**Searching films that contain scandium for a crystal with a chosen electron affinity**

One of 12 films that contain scandium is wanted with an electron affinity of 4.23 eV, within 0.08 eV. Candidates are calculated one at a time with PBEsol, using GPAW 26.7.0.

What earlier calculations tell us about the mean nearest-neighbour distance of the candidates is summarised in this table.

| candidate | crystal structure | film | mean nearest-neighbour distance (Å) |
|---|---|---|---|
| Sc2GeS4(100) | I-4m2 | 7.8 Å | 2.4646 |
| Sc2O3(0001) | R-3c | 9.4 Å | 2.0181 |
| ScAlN2(110) | P4/mmm | 6.4 Å | 2.0661 |
| MgScGa(110) | half-Heusler | 9.0 Å | 2.7340 |
| ScAuGe(11-20) | P6_3mc | 8.6 Å | 2.6048 |
| Sc2GeTe4(100) | I-4m2 | 8.8 Å | 2.7867 |
| ScBSe3(100) | I-4m2 | 3.6 Å | 2.1469 |
| Sc2Si2O7(110) | C2/m | 5.1 Å | 1.7143 |
| Sc2InN3(110) | I4/mmm | 4.5 Å | 2.1566 |
| ScAgS2(11-20) | R3m | 7.4 Å | 2.4302 |
| Sc2GeTe2Se2(010) | Imm2 | 8.6 Å | 2.6580 |
| ScOF(010) | P2_1/c | 5.1 Å | 1.9473 |

Past results for films that contain scandium suggest that a larger mean nearest-neighbour distance mostly comes with a larger electron affinity. The search leans on that tendency when picking candidates. The first candidate is Sc2O3(0001), and its electron affinity comes out at 3.98 eV. Being too low, the result points towards a larger mean nearest-neighbour distance, so ScAlN2(110) is tried next. Its mean nearest-neighbour distance is 2.0661 Å, and it yields 2.35 eV. ScAlN2(110) breaks the rule of thumb by moving away from the target, so more than the mean nearest-neighbour distance must be at work. The search continues nonetheless. Being too low, the result points towards a larger mean nearest-neighbour distance, so MgScGa(110) is tried next. Its mean nearest-neighbour distance is 2.7340 Å, and it yields 3.83 eV. That is too low, so the next candidate should have a larger mean nearest-neighbour distance: Sc2GeTe4(100), with 2.7867 Å. It gives 4.21 eV. With that, the target of 4.23 eV is met within the tolerance, and the search has found its crystal after four runs.